Tuning the density of states near the Fermi level of RuWO4 (Cmmm) by biaxial strain in the (001) plane

This section reports on a search for the biaxial strain in the (001) plane at which RuWO4 (Cmmm) attains a density of states near the Fermi level of 0.670 states/eV per atom, with a tolerance of 0.010 states/eV per atom. All runs use PBE in SIESTA 5.4.2. It should be noted that results can be obtained only at -2.4, -1.2, 0, +1.2 and +2.4 %.

The initial run was made at +1.2 % and produced 0.459 states/eV per atom.
The result lies below the target. Since one run alone does not indicate the direction of change, a further calculation was performed at -1.2 %. It gave 0.556 states/eV per atom.
As the last step did not go far enough, though in the right direction, the next setting was -2.4 %. It produced 0.666 states/eV per atom.
The result is within the tolerance, so no further runs are required.